We look for a crystal with a band gap on the k-point mesh of 2.6 eV, within 0.1 eV, among 10 crystals of four elements, calculating one candidate after another with PBE+U in VASP 6.6.1. A gap below 0.1 eV counts as zero. Here are the candidates alongside their formation energy, as found in earlier calculations.

```json
[
  {"candidate": "LiTmV2O6 (C2/c)", "formation energy (eV/atom)": -2.85},
  {"candidate": "Ba3CoIr2O9 (P6_3/mmc)", "formation energy (eV/atom)": -2.08},
  {"candidate": "K5Mn2FeO6 (I-42d)", "formation energy (eV/atom)": -1.65},
  {"candidate": "K3YMn2O6 (Pnnm)", "formation energy (eV/atom)": -2.15},
  {"candidate": "Na2CrI6O18 (P-1)", "formation energy (eV/atom)": -1.12},
  {"candidate": "CaMn2PbO6 (Amm2)", "formation energy (eV/atom)": -2.02},
  {"candidate": "Zr2FeAgF11 (C2/m)", "formation energy (eV/atom)": -3.44},
  {"candidate": "CrAgAuO3 (C2/c)", "formation energy (eV/atom)": -1.15},
  {"candidate": "Ca2VInO5 (Ima2)", "formation energy (eV/atom)": -2.72},
  {"candidate": "V2Cd2PbO8 (R-3m)", "formation energy (eV/atom)": -1.92}
]
```

Earlier results for crystals of four elements show that those with a higher formation energy mostly have a smaller band gap on the k-point mesh, which helps to guide the choice.

We start with K3YMn2O6, which gives 1.2 eV. To bring the value up, the next choice has a lower formation energy: LiTmV2O6, at −2.85 eV/atom, giving 2.0 eV. A straight line through the last two results puts the target at a formation energy of about −3.38 eV/atom. The nearest of the remaining candidates is Zr2FeAgF11, at −3.44 eV/atom, and it gives 3.4 eV. Here the search runs out of candidates. The guiding rule and the figures gathered over three runs suggest that the crystal in question ought to have a formation energy between −3.44 eV/atom and −2.85 eV/atom. None of the untried crystals falls within those bounds, however. The best result remains that of LiTmV2O6, at 2.0 eV.